The target is a transverse speed of sound of 2.152 km/s for Ag (fcc), within 0.010 km/s, and the setting to find is the share of Ag replaced by Cu. The runs used PET-MAD-S 1.6 in UPET. We can only run the calculations at 0, 25, 62.5, 75 and 100 %.

The first run, at 100 %, gives 2.192 km/s. With the first run at the limit of the range giving a value that was too high, every remaining setting lies on one side of it. Next in line was 62.5 %, which gave 2.172 km/s. Drawing a straight line through the last two results puts the target near 25 %. I ran the nearest setting, 25 %, and got 2.123 km/s. There is no setting that meets 2.152 km/s within the tolerance. The results for the neighbouring settings 25 % and 62.5 % lie on either side of it, and neither is close enough. 62.5 % is the closer one, at 2.172 km/s. Joining the two results with a straight line gives about 47 % for the target.